### Finding the pressure that gives Na2CuCl3 (P-3m1) the wanted lattice parameter c

We want to find the pressure that brings the lattice parameter c of Na2CuCl3 (P-3m1) to 8.73 Å, within 0.06 Å. The lattice parameter c is calculated with WC, using SIESTA. Runs are possible at 0, 3, 6 and 12 GPa and at no other setting.

Starting at 0 GPa, the calculation gives 9.29 Å. So far the result is too high. It is known that pressure usually shortens the lattice parameters, and this points to 3 GPa as the next setting. That run gives 9.05 Å. A straight line through the last two runs reaches the target at about 7.0 GPa. The nearest available setting is 6 GPa, which gives 8.86 Å. The direction was right, but the step was not large enough. A run further on, at 12 GPa, gives 8.57 Å. Between 6 GPa and 12 GPa, two adjacent settings, the result passes through 8.73 Å, yet neither setting lands within the tolerance. The closest result is 8.86 Å, from 6 GPa. A linear estimate places 8.73 Å at roughly 8.7 GPa.

A complete record of the runs, kept in the order in which they were made, is given below.

| pressure (GPa) | c (Å) |
|---|---|
| 0 | 9.29 |
| 3 | 9.05 |
| 6 | 8.86 |
| 12 | 8.57 |